## Finding the biaxial strain in the (0001) plane at which Hf2WMo2C5 (R-3m) reached a chosen volume per atom

The task was to find the biaxial strain in the (0001) plane that brought the volume per atom of Hf2WMo2C5 (R-3m) to 10.609 Å³, within 0.020 Å³. Each run was a PBEsol calculation done in VASP. We restricted ourselves to -3, -2, -1 and 0 %, because no calculations could be carried out at any other setting.

At 0 %, the first calculation gave 10.935 Å³. At this point the value was too high. We knew that stretching a crystal usually gives it more volume, so we chose −1 % as the next setting, on the side that this pointed to. It gave 10.811 Å³. Using a linear estimate from the last two runs, we expected the target at about −2.6 %. The run at −3 %, the nearest available setting, gave 10.618 Å³. That met the target: at −3 % the value was 10.618 Å³. We needed three runs in total to reach 10.609 Å³.